Calculations with PBE in VASP 6.6.1 are used to find, among 10 films that contain gallium, one whose surface energy equals 0.943 J/m² within 0.030 J/m². One candidate is calculated at a time. The table below lists, for each candidate, the mean nearest-neighbour distance obtained in earlier calculations.

\begin{tabular}{lrrr}
\hline
candidate & crystal structure & film & mean nearest-neighbour distance (Å) \\
\hline
Al3Ga2Sb5(010) & Cm & 8.8 Å & 2.682 \\
Al2GaIn2P5(010) & Cm & 6.0 Å & 2.400 \\
ScGaO3(11-20) & R-3 & 7.8 Å & 1.947 \\
Al4GaSbAs4(11-20) & R3m & 4.1 Å & 2.446 \\
Ga2Te3(010) & Cc & 12.9 Å & 2.615 \\
GaIn2Sb3(100) & I-4m2 & 6.9 Å & 2.790 \\
Ga3AsP2(11-20) & P3m1 & 7.9 Å & 2.377 \\
Al4GaN5(100) & C2/m & 4.2 Å & 1.818 \\
GaAu(100) & Pnma & 6.2 Å & 2.644 \\
Al2GaP3(010) & Imm2 & 17.5 Å & 2.368 \\
\hline
\end{tabular}

The search draws on a tendency seen in earlier results for films that contain gallium, where those with a larger mean nearest-neighbour distance mostly have a lower surface energy.

Calculated first, Al4GaN5(100) has a surface energy of 3.756 J/m². As the result exceeds the target, the next candidate should have a larger mean nearest-neighbour distance. Al3Ga2Sb5(010), with 2.682 Å, yields 0.497 J/m². A linear estimate from the last two results places the target near a mean nearest-neighbour distance of 2.564 Å. The closest remaining candidate is Ga2Te3(010), at 2.615 Å, which yields 0.255 J/m². Against the guiding tendency, the value for Ga2Te3(010) is further from the target. The search continues, taking this into account, since the mean nearest-neighbour distance is not decisive on its own. Since the result is below target, Al2GaIn2P5(010) is chosen for its smaller mean nearest-neighbour distance of 2.400 Å. It gives 0.758 J/m². On a straight line through the last two points, the target corresponds to a mean nearest-neighbour distance of approximately 2.321 Å. The nearest remaining crystal, Al2GaP3(010) (2.368 Å), gives 0.923 J/m². With this result the target of 0.943 J/m² is met within the tolerance, and this crystal is therefore the answer.